At what thickness of a hydrogen-capped film with (111) faces does the minimum direct gap of C (diamond) come to 3.49 eV, within 0.02 eV? The runs below, done with r2SCAN in VASP, answer this. I should say that runs are possible at 4.1, 8.2, 12.3 and 16.4 Å and at nothing in between.

Starting at 12.3 Å, the result was 3.12 eV. This is below the target, but a single run doesn't show which way to move. A second run at 16.4 Å gave 3.04 eV. That went the wrong way. The next setting was 8.2 Å, on the other side, and it gave 3.25 eV. The result moved towards the target but didn't reach it, so I went on to 4.1 Å, which gave 3.49 eV. That meets the target within the tolerance, so there was no need to go further. In all, the search used four runs.